Target for this search: a density of 1.767 g/cm³ for Na2Be3S4 (P-6m2), within 0.005 g/cm³, set by choosing the biaxial strain in the (0001) plane. The runs are done with PBE in SIESTA. Runs are possible only at the following settings: -1.2, 0, +1.2 and +2.4 %.

The search begins at 0 %, which gives 1.836 g/cm³.

The value so far is too high. Because stretching a crystal usually lowers its density, the next run uses +1.2 %, which gives 1.802 g/cm³.

Using a straight line through the two latest results gives about +2.4 %, and the run at +2.4 %, the nearest setting, gives 1.768 g/cm³.

Being within the tolerance, this result concludes the search.

All of the runs mentioned above appear in the following table, in the order they were carried out.

```
strain (%)  density (g/cm³)
0                     1.836
1.2                   1.802
2.4                   1.768
```